The mean nearest-neighbour distance of ZrTiSe2S2 (P3m1) as a function of the biaxial strain in the (0001) plane

To determine the biaxial strain in the (0001) plane at which ZrTiSe2S2 (P3m1) attains a mean nearest-neighbour distance of 2.5502 Å, within 0.0007 Å, a series of PBE+D3(BJ) calculations was carried out in the unnamed plane-wave code. Calculations are available only at -0.5, 0, +0.5 and +1 %, so the search is confined to these settings.

The value obtained at +1 %, the starting point, is 2.5584 Å. Because stretching a crystal usually moves its atoms apart, a result that is too high points to the side of the range where +0.5 % lies, and the run at that setting gave 2.5549 Å.

A linear estimate based on the two most recent runs places the target near -0.17 %, so the next calculation is made at 0 %, the closest available setting. It yields 2.5516 Å. Continuing in the same direction, the calculation at -0.5 % gives 2.5482 Å. The search thus closes without a match. The results at -0.5 % and 0 % lie on either side of the target of 2.5502 Å, with 0 % the nearer at 2.5516 Å, but neither is within the tolerance. Joining the two results by a straight line puts the target at approximately -0.21 %.